Selection of a crystal from crystals of space group P-3m1 for a set minimum direct gap

The question addressed was which of 14 crystals of space group P-3m1 would have a minimum direct gap of 2.904 eV with a tolerance of 0.100 eV. Calculations with RPBE in GPAW were performed on one candidate at a time. These calculations were performed on structures relaxed in advance with PBEsol.

The candidates are listed below together with their mean atomic mass, which was known in advance.

<table>
<tr><th>candidate</th><th>mean atomic mass (u)</th></tr>
<tr><td>Sc2GaN3</td><td>33.6</td></tr>
<tr><td>MgAl2C2</td><td>20.5</td></tr>
<tr><td>LuGa2InO6</td><td>52.5</td></tr>
<tr><td>LaGa2BiO6</td><td>58.3</td></tr>
<tr><td>AlInCu2O4</td><td>41.6</td></tr>
<tr><td>Ga2InBiO6</td><td>55.9</td></tr>
<tr><td>BaZn2F6</td><td>42.5</td></tr>
<tr><td>MgPb2SeS2</td><td>97.0</td></tr>
<tr><td>ScGa2InO6</td><td>39.5</td></tr>
<tr><td>LaAl2BiO6</td><td>49.8</td></tr>
<tr><td>AlGa2InO6</td><td>37.7</td></tr>
<tr><td>Ce2TiO6</td><td>47.1</td></tr>
<tr><td>BaMg2F6</td><td>33.3</td></tr>
<tr><td>MgB2C2</td><td>14.0</td></tr>
</table>

The choice of candidates was guided by earlier results for crystals of space group P-3m1, in which the minimum direct gap was mostly smaller where the mean atomic mass was higher. The first calculation, for Sc2GaN3, yielded 2.077 eV. To raise the result, a candidate with a lower mean atomic mass was selected, namely MgAl2C2 (20.5 u). It gave 2.971 eV. This crystal matched the target of 2.904 eV, and the search ended after two runs.